Task: find the pressure that gives CuSbSe2 (R3m) a lattice parameter a of 4.05 Å, within 0.01 Å. The answer comes from PBE calculations done in VASP. Only 0, 0.5, 1 and 2 GPa are possible as settings for the runs.

A first run at 0 GPa gives 4.17 Å. The current result is too high, and pressure usually shortens the lattice parameters. The search therefore continues with 0.5 GPa, which gives 4.13 Å. The last step went the right way but not far enough. The next run, further on at 1 GPa, gives 4.10 Å. By a linear estimate from the last two runs, the target lies at about 1.83 GPa. The next run uses the nearest setting, 2 GPa, and gives 4.05 Å. This is within the tolerance, and the search ends after four runs.

The table below lists every run described above, in the order in which it was made.

\begin{tabular}{lr}
\hline
pressure (GPa) & a (Å) \\
\hline
0 & 4.17 \\
0.5 & 4.13 \\
1 & 4.10 \\
2 & 4.05 \\
\hline
\end{tabular}